We want to find the share of Ge replaced by Si at which Ge (diamond) has a Debye temperature of 576.0 K, give or take 10.0 K. To do so, we run calculations with Tersoff in LAMMPS 22 Jul 2025. Only the following settings can be computed: 0, 37.5, 50, 87.5 and 100 %.

Starting at 87.5 %, the calculation returns 532.7 K.

The value is below the target, but from one run we cannot yet tell which way the setting should change. A second run at 50 % gives 453.0 K.

The result went in the wrong direction, so the search switches to the other side, at 100 %, which gives 575.1 K.

With this, the target of 576.0 K is met within the tolerance, and no further runs are needed.